Question: which of 12 crystals of space group R3m that contain oxygen reaches a band gap of 2.943 eV, to within 0.100 eV? Candidates are run one after another with WC in FLEUR. For the structures, we relied on a prior relaxation with PBEsol. The candidates and their known values of mean atomic mass are listed below.

```
candidate  mean atomic mass (u)
PbTiO3                    60.61
KMoSO                     45.78
KNbO3                     36.00
BaMgSO                    52.42
CaTiO3                    27.19
AlInO3                    37.96
MgAlGaO4                  26.43
Ga2O3                     37.49
ZnAlInO4                  38.74
SrMgSO                    40.00
GaAgSO                    56.41
InAgSO                    67.69
```

Among crystals of space group R3m that contain oxygen, a higher mean atomic mass has mostly gone with a smaller band gap in earlier results, and the search uses that as a guide.

1. Starting with SrMgSO, we get 2.244 eV.
2. Since that is too low, we pick KNbO3, whose mean atomic mass is lower at 36.00 u. Its result is 2.140 eV.
3. With KNbO3, the result moved away from the target instead of toward it. The mean atomic mass isn't all that counts, so we go on with the search. Since that is too low, we pick MgAlGaO4, whose mean atomic mass is lower at 26.43 u. Its result is 2.924 eV.

This crystal is the one we were after, and the search ends.